Target: a bulk modulus of 54 GPa ± 1 GPa. Candidates: 10 crystals that contain cadmium. Method: Stillinger-Weber, LAMMPS, one candidate per run. The candidates and their volume per atom, as obtained in earlier calculations, are set out below.

```
candidate      structure  volume per atom (Å³)
Cd7Se2S5             R3m                25.625
CdHg2S3             C222                25.033
Cd4HgTe5            Imm2                33.923
Cd6TeS5               C2                26.215
ZnCd3HgTe5            Cm                32.723
Cd2SeS              P3m1                26.230
Cd4TeSeS2           Amm2                27.662
ZnCdSe2            P-4m2                25.110
Cd4HgSe5             I-4                27.773
Zn2CdHg3Te3S3         Cm                27.433
```

The choice is guided by earlier results for crystals that contain cadmium: in most of them, a larger volume per atom is accompanied by a lower bulk modulus.

1. Candidate 1: Zn2CdHg3Te3S3. Result: 63 GPa.
2. This is too high, so a crystal with a larger volume per atom is taken next: ZnCd3HgTe5, with 32.723 Å³. It gives 45 GPa.
3. Too low. Moving to a smaller volume per atom, the search takes Cd4HgSe5, whose volume per atom is 27.773 Å³, and obtains 53 GPa.

This is the crystal that was sought, and the search ends.